**Pd (fcc): adjusting isotropic strain to reach a given pressure**

At what isotropic strain does the pressure of Pd (fcc) reach −11.3 GPa, within 0.3 GPa? We answer this with PBE calculations in the unnamed code. Calculations can only be run at the following settings: -5.7, -2.55, +0.83, +2.93, +3.16 and +3.97 %.

At −5.7 % the result is 47.5 GPa.

The current value is too high. As compressing the lattice raises the pressure, −2.55 % is the sensible next step, and it gives 16.0 GPa.

The last two points, joined by a straight line, meet the target at about +0.18 %. We used +0.83 %, the nearest setting, which gives −3.9 GPa.

Linearly, the target should lie near +2.09 %. The closest setting available is +2.93 %, and it gives −11.3 GPa.

This is close enough to −11.3 GPa, and the search ends after four runs.